# Finding the pressure that gives SnO2 (rutile) a target mean nearest-neighbour distance

You vary the pressure for SnO2 (rutile) until its mean nearest-neighbour distance comes to 2.0525 Å within 0.0020 Å. The calculations run in VASP 6.6.1 with LAK. For this task, you pick your runs from 0, 4, 8 and 12 GPa and from nothing else.

The first run, at 0 GPa, gives 2.0692 Å.

So far the result is too high. We know that pressure usually brings the atoms closer together. This tells us which side to search, and the next run uses 8 GPa, which gives 2.0351 Å.

The last two runs, joined by a straight line, suggest about 3.9 GPa. The closest available choice is 4 GPa, and it yields 2.0511 Å.

That meets the target within the tolerance. The search ends here, after three runs.